Search among 14 crystals of space group I2_12_12_1 for a mean nearest-neighbour distance of 1.8267 Å (tolerance 0.0300 Å). Each candidate run separately, PET-OMAD-S in UPET 0.3.1.

Mean atomic mass is available for every candidate:

| candidate | mean atomic mass (u) |
|---|---|
| AlAgSeS | 61.47 |
| GaInAsP | 72.61 |
| ZnSiAsP | 49.84 |
| ZnPbAsP | 94.62 |
| ZnGeAsP | 60.98 |
| SiGePbN4 | 51.99 |
| SiGe | 50.36 |
| SiGeSnN4 | 39.35 |
| GaCuSeS | 61.08 |
| ZnSiSbAs | 72.54 |
| GaCuTeS | 73.23 |
| ZnSnAsP | 72.50 |
| HfSnS4 | 70.91 |
| CdSiAsP | 61.60 |

Guide for the search: in earlier results for crystals of space group I2_12_12_1, mean nearest-neighbour distance mostly rises with mean atomic mass, a higher mean atomic mass going with a larger mean nearest-neighbour distance.

1. Began with GaCuSeS, which gives 2.3073 Å.
2. Above target. The next candidate, SiGeSnN4, has a lower mean atomic mass of 39.35 u and returns 1.8036 Å.

That meets the target of 1.8267 Å, so this crystal is the one looked for. Stopped after two runs.